## Solving for the pressure at which HgH4C3I2N (P-1) reaches a target mean nearest-neighbour distance

The pressure is varied for HgH4C3I2N (P-1). The aim is a mean nearest-neighbour distance of 1.559 Å, with a tolerance of 0.001 Å. UPET computes each run with PET-OMat-S+D3(BJ). The available settings are 0, 2, 4 and 8 GPa. No others can be used.

A run at 0 GPa comes first. It returns 1.566 Å.

The value so far is too high. We know that pressure usually brings the atoms closer together. The next setting is therefore 2 GPa. It gives 1.563 Å.

Draw a straight line through the last two points. It meets the target near 4.7 GPa. At 4 GPa, the closest setting, we get 1.559 Å.

That lies within the tolerance. The search took three runs.